A crystal with a chosen shear modulus among crystals of four elements

Among 14 crystals of four elements, which one has a shear modulus of 119 GPa to within 4 GPa? I find out by calculating candidates one by one with PET-MAD-S 1.6+D3(BJ), in UPET. Earlier calculations give the following values of mean nearest-neighbour distance for the candidates.

```json
[
  {"candidate": "Sc2In2Sb3F3", "structure": "C2", "mean nearest-neighbour distance (Å)": 2.42},
  {"candidate": "Bi4TeSe3S2", "structure": "Cm", "mean nearest-neighbour distance (Å)": 2.89},
  {"candidate": "Sc4AlGaN6", "structure": "Pmmm", "mean nearest-neighbour distance (Å)": 2.13},
  {"candidate": "AlGaIn2As4", "structure": "Pmm2", "mean nearest-neighbour distance (Å)": 2.50},
  {"candidate": "Ga2In2SeS3", "structure": "P3m1", "mean nearest-neighbour distance (Å)": 2.46},
  {"candidate": "Bi2TeSeS", "structure": "C2/m", "mean nearest-neighbour distance (Å)": 2.91},
  {"candidate": "Al4SbAs2P", "structure": "Cm", "mean nearest-neighbour distance (Å)": 2.43},
  {"candidate": "ZnCdAsI", "structure": "P3m1", "mean nearest-neighbour distance (Å)": 2.58},
  {"candidate": "Ga4SbAs2P", "structure": "Cm", "mean nearest-neighbour distance (Å)": 2.42},
  {"candidate": "GaCuTeS", "structure": "R3m", "mean nearest-neighbour distance (Å)": 2.34},
  {"candidate": "Cs2MgCdBr6", "structure": "P-3m1", "mean nearest-neighbour distance (Å)": 2.91},
  {"candidate": "BaLiTeF", "structure": "P4/nmm", "mean nearest-neighbour distance (Å)": 2.71},
  {"candidate": "In3SbSe4S2", "structure": "Cm", "mean nearest-neighbour distance (Å)": 2.64},
  {"candidate": "ZnCd3Br2Cl6", "structure": "P3m1", "mean nearest-neighbour distance (Å)": 2.62}
]
```

Earlier results for crystals of four elements show that those with a larger mean nearest-neighbour distance mostly have a lower shear modulus, and I use this to guide the choice.

I start with ZnCd3Br2Cl6 and obtain 11 GPa.

Too low. I therefore pick Sc4AlGaN6, whose mean nearest-neighbour distance is smaller at 2.13 Å, and obtain 156 GPa.

A straight line through the last two results puts the target at a mean nearest-neighbour distance of about 2.26 Å. Of the candidates left, GaCuTeS comes nearest with 2.34 Å, and it gives 28 GPa.

The search ends without a match. From the results so far and the rule that guided the search, the wanted crystal should have a mean nearest-neighbour distance between 2.13 Å and 2.34 Å, but none of the untried candidates falls in that range. The closest result was that of Sc4AlGaN6, at 156 GPa.